### Finding the pressure that gives Pt2Si (I4/mmm) a desired volume per atom

Calculations with PBEsol in the unnamed plane-wave code are used to determine the pressure at which Pt2Si (I4/mmm) reaches a volume per atom of 15.162 Å³, allowing a deviation of 0.020 Å³. Calculations are available only at 0, 1.5, 3 and 6 GPa, so the answer can be given only in terms of these settings.

Starting at 0 GPa, the first run returns 15.297 Å³.

It is established that pressure lowers the volume per atom. As the value found up to this point is too high, the search continued at 3 GPa, where the calculation gave 15.103 Å³.

A linear estimate from the two latest runs gives about 2.1 GPa for the target, and the nearest available setting, 1.5 GPa, produces 15.198 Å³.

Since the target of 15.162 Å³ falls between the results at 1.5 GPa and 3 GPa, two adjacent settings, and neither is within the tolerance, the search concludes without a match. The nearer of the two is 1.5 GPa, which gave 15.198 Å³, and a linear interpolation suggests that the target would be reached near 2.1 GPa.